## Biaxial strain in the (010) plane required for a target mean nearest-neighbour distance in CaZn2Cu3 (Cmmm)

For CaZn2Cu3 (Cmmm), the biaxial strain in the (010) plane is varied until the mean nearest-neighbour distance is within 0.002 Å of 2.551 Å. The runs use WC in SIESTA. No runs can be made at settings other than -3, -2, -1 and 0 %.

The initial run is at 0 %. It gives 2.577 Å. The last result is too high. Given that stretching a crystal usually moves its atoms apart, the search moves to −1 %. This setting yields 2.564 Å. Fitting a straight line to the last two results puts the target near −2.0 %. The run is made at −2 %, the nearest available setting, giving 2.552 Å. This is within the tolerance, and the search ends here.